The biaxial strain in the (100) plane at which ZnCdTeSe (Pmm2) has the wanted volume per atom

The question is which biaxial strain in the (100) plane gives ZnCdTeSe (Pmm2) a volume per atom of 28.60 Å³, to within 0.04 Å³. I answered it with PBE calculations in GPAW. Runs are only available at -2.4, -1.6, -0.8 and 0 %.

The first run, at 0 %, gives 29.37 Å³.

Stretching a crystal usually gives it more volume. With the current value too high, that points to -0.8 %, and the run there gives 29.10 Å³.

A straight line through the last two runs reaches the target at about -2.28 %. The nearest available setting is -2.4 %, which gives 28.57 Å³.

This is within the tolerance, and the search is done.